## Choosing the biaxial strain in the (100) plane at which ZnAl4Pd (I422) attains a required mean nearest-neighbour distance

At which biaxial strain in the (100) plane does the mean nearest-neighbour distance of ZnAl4Pd (I422) reach 2.6372 Å, to within 0.0020 Å? Calculations with PET-OMat-S in UPET are used to find out. A run may be requested at -1.2, 0, +1.2 and +2.4 %, but not at any other setting.

A first calculation at 0 % yields 2.6261 Å. So far the result is too low. Given that stretching a crystal usually moves its atoms apart, the setting on the side indicated is +1.2 %, and it yields 2.6380 Å. Since this is close enough to 2.6372 Å, the search ends at this point. Between the runs, the value should equal 2.6372 Å exactly at about +1.12 %, by interpolation.